Finding the biaxial strain in the (010) plane that gives Ga3Cd5 (Pmmm) a chosen volume per atom

For Ga3Cd5 (Pmmm), the question is which biaxial strain in the (010) plane gives a volume per atom of 20.536 Å³ within 0.030 Å³. It is answered with PBEsol calculations, run in VASP. Calculations can be run only at the settings 0, +1, +2 and +3 %, so the answer has to be taken from among these values.

Starting at 0 %, the calculation gives 20.117 Å³. It is known that stretching a crystal usually gives it more volume. As the value obtained so far is too low, the search moves to +1 %, and the result there is 20.344 Å³. Drawing a straight line through the two latest points puts the target at roughly +1.8 %. At +2 %, the nearest available setting, the result is 20.531 Å³. This meets the target of 20.536 Å³ within the tolerance, and no further runs are needed.